The biaxial strain in the (001) plane at which MgTi2O5 (Cmcm) reaches a chosen density

We look for the biaxial strain in the (001) plane that brings the density of MgTi2O5 (Cmcm) to 3.47 g/cm³, allowing a deviation of 0.01 g/cm³. The runs are SevenNet-l3i5 calculations carried out in SevenNet. Calculations are available only at -2, -1, 0, +1 and +2 %, so the answer has to be chosen from among these settings.

A first calculation at 0 % yields 3.55 g/cm³.

As the value we have is too high, we use the fact that stretching a crystal usually lowers its density to decide where to go next. This points to +2 %, for which the calculation gives 3.47 g/cm³.

This is within the tolerance, so the search ends here after two runs.